Crystals of three elements screened for effective hole mass

Goal: find, among 12 crystals of three elements, a crystal whose effective hole mass is within 0.03 mₑ of 0.52 mₑ. The effective hole mass of each candidate is calculated separately with rSCAN in GPAW. Crystal structures were taken from earlier r2SCAN+D3(BJ) relaxations.

The table below lists the band gap of every candidate, taken from earlier calculations.

```
candidate  structure  band gap (eV)
Mo2Se3S         P3m1          0.809
ScAlSe3         P3m1          1.748
BiClO         P4/nmm          2.974
In2TeSe          R3m          0.527
Al2TeSe        P-6m2          1.155
Ga2TeSe        P-6m2          0.467
In2TeSe       P6_3mc          0.543
Al2TeSe          R3m          1.232
AlInTe2        P-6m2          0.985
GaInTe2        P-6m2          0.610
Ga2TeSe          R3m          0.881
Ga2TeSe       P6_3mc          0.883
```

Among crystals of three elements, a larger band gap has mostly gone with a larger effective hole mass in earlier results, and the search uses this as a guide.

Candidate 1, Ga2TeSe (P6_3mc), yields 0.28 mₑ. Below target, so the search moves to ScAlSe3, with a larger band gap (1.748 eV), and obtains 0.50 mₑ. With this result the crystal in question is found, after two runs.